At which biaxial strain in the (100) plane does the density of Ge2SiN4 (I-42d) reach 5.186 g/cm³, within 0.005 g/cm³? This is determined by calculations with PET-OMAD-S in UPET 0.3.1. Runs are possible only at the following settings: -2.25, -1.5, -0.75 and 0 %.

At -1.5 %, 5.150 g/cm³ is obtained.

Because stretching a crystal usually lowers its density, and the value obtained so far is too low, the search was moved to -2.25 %. This run gave 5.186 g/cm³.

At -2.25 %, 5.186 g/cm³ lies within the tolerance. The search ends after two runs.